# Crystals of space group R-3m: looking for a chosen density

Here the task is to find, among 14 crystals of space group R-3m, a crystal whose density is 16.92 g/cm³, with a tolerance of 0.50 g/cm³. Each candidate is calculated separately with PBEsol, running the unnamed code. What I have to start with is the mean atomic mass of each candidate, listed below.

| candidate | mean atomic mass (u) |
|---|---|
| InAuSe2 | 117.4 |
| CdCN2 | 38.1 |
| Au5Pt3 | 196.3 |
| Sc4InN5 | 36.5 |
| Sc4AlN5 | 27.7 |
| CoNiS2 | 45.4 |
| LaNbC2 | 64.0 |
| Nb2CrMo3 | 87.6 |
| Au3Pd3Sn2 | 143.4 |
| Li2FeCoO4 | 24.1 |
| GeSb2Se4 | 90.3 |
| Ni3Au3Sn2 | 125.6 |
| Sc4GaN5 | 32.0 |
| GaInSb2 | 107.0 |

Earlier results tell me that, for crystals of space group R-3m, the density mostly follows the mean atomic mass. This guides which candidate I try next. I start with Sc4InN5, whose density comes out at 5.30 g/cm³. The result is too low. The next candidate should have a higher mean atomic mass, so I take Ni3Au3Sn2, with 125.6 u, and obtain 13.16 g/cm³. Too low, then. I move to Au3Pd3Sn2, whose mean atomic mass is higher at 143.4 u, and get 13.88 g/cm³. The value falls short, so I look for a higher mean atomic mass and pick Au5Pt3, at 196.3 u. Its result is 20.12 g/cm³. I was aiming for 16.92 g/cm³. By the guiding rule and what I have computed, the mean atomic mass of the crystal I am after should lie between 143.4 u and 196.3 u. None of the remaining candidates sits in that interval, so I end the search. The closest was Au3Pd3Sn2, at 13.88 g/cm³.